The task is to find which of 10 films that contain tellurium has a work function of 4.725 eV, within 0.030 eV. For this, the work function of one candidate after another is calculated with r2SCAN, using VASP. From earlier calculations, the mean nearest-neighbour distance is already available for every candidate. These values are shown below.

```
candidate,crystal structure,film,mean nearest-neighbour distance (Å)
SnTe(110),rock salt,11.3 Å,3.06
Ta4InTe4Se4(001),F-43m,11.0 Å,2.61
SnPb2Te2Se(11-20),P-3m1,6.6 Å,3.04
TaTe4(100),P4/mcc,6.6 Å,2.86
ReTeS(001),F-43m,10.0 Å,2.46
Zr5Te4(110),I4/m,7.6 Å,2.91
Sn3TeSe2(100),Immm,6.5 Å,2.91
LaAsTe(010),Pnma,6.2 Å,2.91
GaIn2Te3(100),C2/m,12.8 Å,2.90
Cd2TeSe(100),P4/nmm,6.2 Å,2.73
```

From earlier results it is known that, for films that contain tellurium, the work function is mostly smaller when the mean nearest-neighbour distance is larger. This rule, which is limited to films that contain tellurium, is followed here. The search is started with SnTe(110). Its work function comes out as 4.401 eV. This result is too low, so a crystal with a smaller mean nearest-neighbour distance is chosen next: Zr5Te4(110), whose mean nearest-neighbour distance is 2.91 Å. It gives 3.629 eV. For Zr5Te4(110), the result moved away from the target rather than towards it. It can be seen that mean nearest-neighbour distance is not the only thing that matters. The search is therefore carried on. A smaller mean nearest-neighbour distance should bring the value up, so ReTeS(001) is chosen, with 2.46 Å. Its result is 4.705 eV. The target, 4.725 eV, is met within the tolerance, so the search ends with this crystal after three runs.